Finding the strain along [010] under uniaxial stress at which Ba2SI2 (Ibam) reaches a target uniaxial stress

Target: a uniaxial stress of 0.6 GPa for Ba2SI2 (Ibam), with a tolerance of 0.1 GPa. We vary the strain along [010] under uniaxial stress and calculate each case with PBE in VASP 6.6.1. The settings we can actually compute are -3, -1.5, +1.5 and +3 %, and no others.

The first calculation is at +1.5 %, and it gives 0.4 GPa.

The current value is too low, and more stretching needs more tensile stress. So the next run uses +3 %. The result is 0.7 GPa.

That is within the tolerance, so the search stops here.